The runs below search 12 crystals of space group P-42_1m that contain oxygen for one whose density is 11.0 g/cm³, allowing 0.2 g/cm³ either way. Each run covers one candidate and uses PBEsol in the unnamed plane-wave code. Each candidate's mean atomic mass was available from the start and is listed below.

| candidate | mean atomic mass (u) |
|---|---|
| WO3 | 57.96 |
| NbWO4 | 56.79 |
| SnSiO4 | 35.13 |
| TiVO4 | 27.13 |
| IrWO4 | 73.34 |
| MgTaNbO6 | 43.79 |
| TaWO4 | 71.46 |
| ZrHfO4 | 55.62 |
| HfTiO4 | 48.39 |
| WMoO4 | 57.30 |
| HfSnO4 | 60.20 |
| RuWO4 | 58.15 |

Among crystals of space group P-42_1m that contain oxygen, earlier results suggest that a higher mean atomic mass mostly goes with a higher density. The search uses this to choose the next candidate.

SnSiO4 is calculated first, with a result of 5.9 g/cm³. To bring the result up, the search picks a crystal with a higher mean atomic mass: TaWO4 (71.46 u). It gives 10.5 g/cm³. That is below the target. The next candidate therefore has a higher mean atomic mass: IrWO4, at 73.34 u, which gives 11.1 g/cm³. The search stops here, since this crystal is the one that was looked for.